Using VASP with PBEsol, we look for the pressure at which the lattice parameter c of Al2CuAuSe4 (I-4) comes to 10.9751 Å, to within 0.0090 Å. Sampling is restricted to 0, 1, 2 and 4 GPa, with nothing in between.

A first calculation at 0 GPa returns 11.1567 Å. The value so far is too high. Since pressure usually shortens the lattice parameters, the next run moves to 1 GPa, which gives 11.1071 Å. From the last two results, a straight line suggests roughly 3.7 GPa. The nearest choice is 4 GPa, which gives 10.9744 Å. The target of 10.9751 Å is met within the tolerance, and the search is complete after three runs.

Run log, in chronological order:

| pressure (GPa) | c (Å) |
|---|---|
| 0 | 11.1567 |
| 1 | 11.1071 |
| 4 | 10.9744 |